## In search of the right biaxial strain in the (0001) plane: the volume per atom of Mg10ZnPb (P-62m)

For Mg10ZnPb (P-62m), I searched for the biaxial strain in the (0001) plane that sets its volume per atom to 22.71 Å³, within 0.02 Å³, using SevenNet-0 in SevenNet 0.13.0. Only the following settings could be computed: -0.75, 0, +0.75 and +1.5 %.

The first calculation, at +0.75 %, comes out at 22.81 Å³. So far the value was too high. It is well established that stretching a crystal usually gives it more volume, so the next setting to try was -0.75 %, and it gave 22.60 Å³. Fitting a straight line to the last two runs points to about +0.04 %. The nearest setting, 0 %, gives 22.71 Å³. Since this is within the tolerance, there was no need for another run.